Our question is simple to state: what pressure brings the minimum direct gap of LiZnAs (half-Heusler) to 2.09 eV, to within 0.02 eV? Calculations with HSE06 in VASP will tell us. Before these calculations, the crystal structures had been relaxed with a different method, r2SCAN. Runs are available at 0, 1.5, 3, 4.5 and 6 GPa and at no other settings.

A first calculation at 4.5 GPa yields 1.99 eV.

That is too low. With one run we cannot yet tell which way to go, so we try 6 GPa next and get 2.10 eV.

This result is close enough to the target, so the search stops after two runs.